The task is to pick, from 9 crystals that contain sulfur, a crystal with an effective hole mass of 0.846 mₑ within 0.020 mₑ. We calculate the effective hole mass with HSE06 in the unnamed code, one candidate at a time. The crystal structures had been relaxed beforehand with r2SCAN+rVV10. We begin from the band gap of each candidate, known from earlier calculations and shown in the table below.

| candidate | structure | band gap (eV) |
|---|---|---|
| W2Te3S | Cm | 1.142 |
| W4Te5S3 | Cm | 1.205 |
| Mo4Te5S3 | Cm | 1.080 |
| W3Te4S2 | P1 | 1.330 |
| MoS2 | P6_3/mmc | 1.471 |
| Mo4TeS7 | Cm | 1.068 |
| W3Te2S4 | P1 | 1.431 |
| Mo4Te3S5 | Cm | 1.055 |
| PtSnS4 | P2/m | 1.774 |

Earlier results for crystals that contain sulfur show that those with a larger band gap mostly have a smaller effective hole mass. This guides the choice of the next candidate. A first calculation for Mo4Te3S5 yields an effective hole mass of 1.101 mₑ. Since the result is too high, we move to W4Te5S3, whose band gap of 1.205 eV is larger. Its result is 1.282 mₑ. Contrary to the rule of thumb, W4Te5S3 takes us further from the target. The band gap alone does not decide the outcome. Being above the target, this points to a larger band gap, so we try MoS2 at 1.471 eV. It yields 0.695 mₑ. Joining the two most recent results by a straight line, the target should lie at a band gap of roughly 1.403 eV. We therefore try W3Te2S4 (1.431 eV) and obtain 0.845 mₑ. It matches the target of 0.846 mₑ, and the search stops with this crystal.